For Sc2AlN3 (P-3m1), the biaxial strain in the (10-10) plane is varied until the mean nearest-neighbour distance reaches 2.1507 Å within 0.0020 Å. All runs use PET-OMat-S in UPET 0.3.1. Calculations can be performed at 0, +1, +2 and +3 % only.

Starting at 0 %, the run returns 2.1728 Å.

With the first run at an end of the range and its value too high, only one direction is left to explore. The workflow continues with +1 %: 2.1616 Å.

The linear estimate from the last two runs is about +2.0 %. The run at +2 %, the closest available setting, gives 2.1511 Å.

The target of 2.1507 Å is met within the tolerance after three runs.